## Finding the thickness of a film with (100) faces that gives MgGeN2 (Pna2_1) a wanted surface energy

At which thickness of a film with (100) faces does MgGeN2 (Pna2_1) have a surface energy of 1.748 J/m², within 0.006 J/m²? To find out, we run PBEsol calculations in VASP 6.6.1 at several settings. Here the available settings are 5.5, 8.2, 11 and 13.7 Å, and results exist for no others.

We begin at 11 Å and obtain 1.766 J/m².

Since the result is too high and a single point gives no direction, a second run at 5.5 Å is needed. It yields 1.649 J/m².

Because the target is enclosed by the runs at 5.5 Å and 11 Å, we try 8.2 Å between them and find 1.748 J/m².

That is close enough to the target, and the search is complete after three runs.